For InP (zinc blende), the thickness of a film with (110) faces is sought at which the ionisation energy equals 5.190 eV to within 0.006 eV. The calculations use PBEsol in Quantum ESPRESSO. Runs may be made at 4.2, 8.3, 12.5 and 16.6 Å. No other settings are possible.

The search begins at 16.6 Å, with a result of 5.173 eV. The first value, obtained at the extreme setting, falls short of the target. Only one side is left open, and the next run, with 8.3 Å, gives 5.230 eV. Since the results at 8.3 Å and 16.6 Å bracket the target, 12.5 Å is taken next. The result is 5.188 eV. This agrees with the target of 5.190 eV within the tolerance. The search stops.